Which of 14 crystals of space group Pm has a mean nearest-neighbour distance of 2.4160 Å, to within 0.0100 Å? We calculate the mean nearest-neighbour distance for one candidate at a time, using LDA in SIESTA.

The table below lists the mean atomic mass of each candidate, which is already known.

```
candidate        mean atomic mass (u)
CoNi2Cu3Sn2                      75.5
HfSnSe2S2                        86.5
GeSnSe2S2                        68.9
ReMo3Se3S5                       72.6
NiPd2IrSi4                       72.0
Al4Ga2In2Te3Se5                  78.4
V2CoPtSi4                        58.5
Ni3IrSi3Ge                       65.6
CoNiPt2Ge4                       99.8
Hf3IrSi4                        105.0
NiPd2RuSi4                       60.6
Nb2Bi2Te3Se5                    115.1
Ni2Mo2SiGe3                      69.4
HfPtTe2Se2                      131.1
```

A helpful pattern from earlier results on crystals of space group Pm is that a higher mean atomic mass usually comes with a larger mean nearest-neighbour distance. We follow it when choosing.

First, NiPd2IrSi4: the calculation gives 2.3558 Å.

Since the value is too low, we look for a higher mean atomic mass. HfSnSe2S2 has 86.5 u, and its result is 2.5679 Å.

Fitting a straight line to the last two results, we expect the target near a mean atomic mass of 76.1 u. We try CoNi2Cu3Sn2, the nearest remaining candidate at 75.5 u, and get 2.5290 Å.

Too high. Following the rule of thumb, we move to a lower mean atomic mass and try ReMo3Se3S5 (72.6 u), which gives 2.4163 Å.

This is close enough, so this crystal is our answer after four runs.